## Search among crystals that contain titanium for a given density

The question is which of 8 crystals that contain titanium has a density of 6.0 g/cm³, within 0.1 g/cm³. The density is calculated with PBEsol in the unnamed code, one candidate after the other.

The mean atomic mass is already known for each candidate:

| candidate | mean atomic mass (u) |
|---|---|
| TiTa2Al9 (Fmmm) | 54 |
| TiWN (R3m) | 82 |
| MgTi2 (P6_3/mmc) | 40 |
| Ti2In (I4/mmm) | 70 |
| NaLiLa2Ti4O12 (I4/mmm) | 35 |
| Ti2NbSi4Ge2 (C222) | 50 |
| ZrTiSi2Ge2 (C2) | 57 |
| HfTiV2O8 (Pmmm) | 38 |

Earlier results for crystals that contain titanium show that those with a higher mean atomic mass mostly have a higher density. This guides the choice.

First candidate: TiTa2Al9. Result: 5.8 g/cm³.

The result is below the target. Next is ZrTiSi2Ge2, whose mean atomic mass is higher, at 57 u. It gives 6.0 g/cm³.

This is the one that was looked for. The search stops after two runs.